The goal is a mean nearest-neighbour distance of 1.95 Å, to within 0.04 Å, among 13 crystals that contain sodium. Candidates are calculated one after another with PET-OMat-S in UPET. The mean atomic mass of each candidate, known beforehand, is listed below.

| candidate | structure | mean atomic mass (u) |
|---|---|---|
| NaBiPI | R3m | 97.5 |
| Na2FeO3 | Cmc2_1 | 25.0 |
| Na3LiCl4 | P-43m | 27.2 |
| Na3VO4 | I-42m | 23.0 |
| NaH2ClO | Cmcm | 15.3 |
| NaLi2ZrCuSe4 | P-42m | 56.4 |
| NaLiCl2 | P4/mmm | 25.2 |
| NaLuO2 | I4_1/amd | 57.5 |
| Na5Sb5P6H2 | Cm | 50.6 |
| BaNaCeAsO6 | F-43m | 47.1 |
| Na3AsS4 | I-43m | 34.0 |
| K3Na3Bi2 | P-6m2 | 75.5 |
| Na2TaNbN4 | C2/m | 47.0 |

Among crystals that contain sodium, a higher mean atomic mass has mostly gone with a larger mean nearest-neighbour distance in earlier results, and the search uses this. BaNaCeAsO6 comes first and gives 2.12 Å. Since that is too high, Na3AsS4, with a lower mean atomic mass of 34.0 u, is next. Result: 2.47 Å. Against the rule of thumb, the value for Na3AsS4 is further from the target. The mean atomic mass is clearly not the whole story. Since that is too high, NaH2ClO, with a lower mean atomic mass of 15.3 u, is next. Result: 1.51 Å. Linear estimate: mean atomic mass ≈ 23.9 u. Closest remaining candidate: Na3VO4, at 23.0 u. Result: 1.97 Å. This crystal matches the target value 1.95 Å, so the search stops after four runs.